Locating the share of F replaced by H at which NaF (rock salt) attains a prescribed shear modulus

Calculations with PBEsol in VASP 6.6.1 are used to determine the share of F replaced by H at which NaF (rock salt) attains a shear modulus of 28.63 GPa, to within 0.60 GPa. Only the settings 0, 25, 50, 75 and 100 % are open to calculation, which means that the value in question has to be located within this fixed set.

The search opens with a run at 75 %, which gives 22.53 GPa. As the result is too low and one run is not enough to tell the direction, we try 50 % next, which gives 25.49 GPa.

The last two runs, joined by a straight line, suggest that the target is reached at about 23 %. We therefore take 25 %, the nearest setting, and obtain 28.70 GPa. That is close enough to 28.63 GPa, so no further run is needed.